# Finding the pressure that gives AlGa3O6 (Cm) a target lattice parameter a

Using SevenNet-l3i5 in SevenNet 0.13.0, the pressure was adjusted from run to run to bring the lattice parameter a of AlGa3O6 (Cm) to 12.3159 Å, within 0.0200 Å. The available settings are limited to 0, 3, 6, 9 and 12 GPa.

Starting at 9 GPa, the value obtained is 12.0206 Å. It is known that pressure usually shortens the lattice parameters. As the value at this point was too low, 3 GPa was chosen next and returned 12.2051 Å. A straight line through the last two runs reaches the target at about −0.6 GPa. The nearest available setting is 0 GPa, which gives 12.3020 Å. The result falls within the tolerance, which completes the search.